Among 14 crystals of space group Pmm2, we want one with a formation energy of -0.5841 eV/atom, give or take 0.1000 eV/atom. The calculations use SevenNet-l3i5 in SevenNet 0.13.0 and treat one candidate per run.

Earlier calculations have already provided the mean nearest-neighbour distance of these candidates. They are listed here.

| candidate | mean nearest-neighbour distance (Å) |
|---|---|
| Ge7Sn | 2.5152 |
| AlCu6Sn | 2.5955 |
| BePbSeS | 2.3669 |
| BaCaZr2O6 | 2.1850 |
| MnFe3CoPd3 | 2.5484 |
| Al4SbAsP2 | 2.4514 |
| LiZr2AlO6 | 1.9949 |
| NaScZr2O6 | 2.0849 |
| GeSnPb3C3 | 2.3172 |
| LiAlSn2O6 | 1.9651 |
| Ca2ZrTiO6 | 2.0109 |
| Co6NiPd | 2.4733 |
| SrMgHfTiO6 | 2.0036 |
| Hf3Zn | 3.0078 |

In earlier results for crystals of space group Pmm2, the formation energy has mostly been higher where the mean nearest-neighbour distance is larger, so the mean nearest-neighbour distance serves as a guide for picking candidates.

We start with AlCu6Sn, which gives -0.0986 eV/atom. The target lies below this result, so the search continues with Ge7Sn, which has a smaller mean nearest-neighbour distance of 2.5152 Å. It yields 0.0103 eV/atom. The result for Ge7Sn moved away from the target, against the rule of thumb, so the mean nearest-neighbour distance is not all that counts. The search goes on. Since the value is too high, we pick BePbSeS, whose mean nearest-neighbour distance is smaller at 2.3669 Å. The calculation gives -0.5529 eV/atom. This crystal therefore meets the target of -0.5841 eV/atom, and the search is complete after three runs.